Biaxial strain in the (100) plane as a control parameter for the mean nearest-neighbour distance of Zn2SeS (Cm)

The aim here is to find the biaxial strain in the (100) plane at which the mean nearest-neighbour distance of Zn2SeS (Cm) equals 2.358 Å to within 0.001 Å. The calculations use PBEsol as implemented in the unnamed code. Calculations are available only at -1, -0.5, 0, +0.5 and +1 %.

The initial run is made at 0 % and gives 2.349 Å. So far the value is too low. It is known that stretching a crystal usually moves its atoms apart. The next run accordingly used +1 % and obtained 2.358 Å. This meets the target 2.358 Å within the tolerance, and no further run is needed.